**Search over strain along [11-20] under uniaxial stress for a target uniaxial stress in Si5Ge (P3m1)**

Using PET-MAD-S 1.6 in UPET 0.3.1, the strain along [11-20] under uniaxial stress is varied until the uniaxial stress of Si5Ge (P3m1) lies within 0.3 GPa of 3.3 GPa. The available settings were limited to -2.4, -1.2, +1.2 and +2.4 %.

With the setting at +1.2 %, the first result is 1.7 GPa. It is known that more stretching needs more tensile stress. With the current value too low, this points to +2.4 %, and the result there is 3.3 GPa. This is within the tolerance, and the search ends after two runs.